The aim is to find the biaxial strain in the (11-20) plane at which ZnTe (P6_422) has a density of 6.196 g/cm³ to within 0.020 g/cm³. Each run is a PBEsol calculation in the unnamed code. No settings other than -2.4, -1.2, 0, +1.2 and +2.4 % can be run.

At 0 %, the first calculation yields 6.381 g/cm³. Because stretching a crystal usually lowers its density, a value that is too high points to +2.4 % as the next setting. That run gives 6.197 g/cm³. This meets the target within the tolerance, which ends the search.